Which of 11 crystals of three elements has an effective electron mass of 0.093 mₑ, within 0.020 mₑ? To find out, I calculated the effective electron mass for one candidate at a time. I used PBEsol in CP2K. We begin with known values. The following table gives the minimum direct gap of each candidate from earlier calculations.

| candidate | minimum direct gap (eV) |
|---|---|
| BaHgF4 (R-3m) | 2.240 |
| ScInN2 (P4/mmm) | 0.759 |
| Ge2SnN4 (Pm) | 0.910 |
| Mg4AsI5 (P-62m) | 1.094 |
| LuGaO3 (C2/m) | 3.005 |
| AlIn3P4 (P-43m) | 1.089 |
| MgZn3Cl8 (Immm) | 2.859 |
| WSnO5 (Pm) | 0.929 |
| SnSb2O6 (P-31m) | 1.114 |
| CdPbS2 (P3m1) | 1.702 |
| Sr4Hf3O10 (I4/mmm) | 3.973 |

Among crystals of three elements, a larger minimum direct gap mostly goes with a larger effective electron mass. This is known from earlier results. It helps us choose the next candidate.

I started with MgZn3Cl8. The calculation gives 0.351 mₑ. The value lies above the target. A crystal with a smaller minimum direct gap is therefore next. This is SnSb2O6, at 1.114 eV. The result is 0.322 mₑ. The last result is above the target. So I looked for a smaller minimum direct gap. ScInN2 has a minimum direct gap of 0.759 eV and gives 0.100 mₑ. The result lies within the tolerance. This crystal is the answer, found after three runs.